Biaxial strain in the (110) plane as a control on the volume per atom of In2AsP (P-4m2)

At which biaxial strain in the (110) plane does the volume per atom of In2AsP (P-4m2) come to 27.22 Å³, within 0.03 Å³? Calculations with PET-OMAD-S in UPET 0.3.1 are used to answer this. Runs are possible at -1, 0, +1 and +2 % only, so the answer has to be one of these settings.

The search begins at 0 %, with a result of 26.78 Å³. It is known that stretching a crystal usually gives it more volume. With the current value too low, this points to +1 %, and the result there is 27.01 Å³. Drawing a straight line through the last two results puts the target at about +1.9 %. Of the available settings, +2 % is nearest, and it gives 27.23 Å³. Here the target of 27.22 Å³ is met within the tolerance, after three runs in total.